Among 9 films that contain gallium, one with a minimum direct gap of 0.734 eV to within 0.060 eV is sought. Each candidate in turn is calculated with LDA in CP2K.

Previous calculations provide the mean nearest-neighbour distance for all candidates.

<table>
<tr><th>candidate</th><th>crystal structure</th><th>film</th><th>mean nearest-neighbour distance (Å)</th></tr>
<tr><td>Ga2SbP(11-20)</td><td>P3m1</td><td>8.1 Å</td><td>2.386</td></tr>
<tr><td>GaSb(110)</td><td>zinc blende</td><td>13.0 Å</td><td>2.612</td></tr>
<tr><td>GaAlN2(11-20)</td><td>P3m1</td><td>6.3 Å</td><td>1.826</td></tr>
<tr><td>Ga2AsP(11-20)</td><td>P3m1</td><td>5.9 Å</td><td>2.342</td></tr>
<tr><td>GaInP2(11-20)</td><td>R3m</td><td>7.9 Å</td><td>2.303</td></tr>
<tr><td>Sc2Al5Ga3N10(11-20)</td><td>–</td><td>8 Å, Sc at the surface</td><td>1.872</td></tr>
<tr><td>AlGa2N3(010)</td><td>Immm</td><td>8.3 Å</td><td>2.041</td></tr>
<tr><td>AlGaPN(11-20)</td><td>R3m</td><td>3.5 Å</td><td>1.924</td></tr>
<tr><td>AlGa4Sb5(100)</td><td>Imm2</td><td>8.7 Å</td><td>2.614</td></tr>
</table>

For films that contain gallium, previous results indicate that the minimum direct gap is mostly smaller where the mean nearest-neighbour distance is larger. The search uses this to select candidates.

The first candidate is Ga2SbP(11-20), whose minimum direct gap comes out as 1.315 eV.

This is too high, so a crystal with a larger mean nearest-neighbour distance comes next: AlGa4Sb5(100), with a mean nearest-neighbour distance of 2.614 Å. It gives 0.586 eV.

The last two results, joined by a straight line, point to a mean nearest-neighbour distance of about 2.568 Å. The next candidate is GaSb(110), whose mean nearest-neighbour distance of 2.612 Å comes closest, and it gives 0.743 eV.

With this result the search is complete after three runs, and this crystal is the one sought.